At which biaxial strain in the (001) plane would the density of AgPt2IrMo4 (Pmm2) come to 14.55 g/cm³, within 0.02 g/cm³? This was determined by PBE calculations in VASP. The set of settings at which runs could be made was restricted to -0.75, 0, +0.75 and +1.5 %.

At 0 %, the first run gave 14.40 g/cm³. At this point the result was too low. It is known that stretching a crystal usually lowers its density. The search therefore moved to -0.75 %, which gave 14.54 g/cm³. The tolerance was met at this point, and the search ended.